Among 10 crystals of space group P-6m2, we seek one with a density of 9.6 g/cm³ within 0.3 g/cm³. The calculations use PW91 as implemented in SIESTA 5.4.2, one candidate at a time.

For guidance, the known mean atomic mass of each candidate appears below.

```
candidate  mean atomic mass (u)
Sc2V                         47
CaCdAsCl                     66
Sr2Cd5Pt5                   143
Ti2V                         49
AlGaIn2O6                    42
Hf2V                        136
Ti2P4S                       36
ZrTiN2                       42
Zr2V                         78
TaInO2                       82
```

Among crystals of space group P-6m2, those with a higher mean atomic mass mostly have a higher density, according to earlier results. The search uses this trend.

Our first candidate, AlGaIn2O6, yields 5.9 g/cm³. This falls short of the target. The next candidate has a higher mean atomic mass. We choose Zr2V, with 78 u, which yields 6.5 g/cm³. Since the value is below the target, we try Hf2V, with a higher mean atomic mass of 136 u. This gives 11.6 g/cm³. This exceeds the target. The next candidate has a lower mean atomic mass. We choose TaInO2, with 82 u, which yields 9.5 g/cm³. The search is complete after four runs, as this crystal meets the target within the tolerance.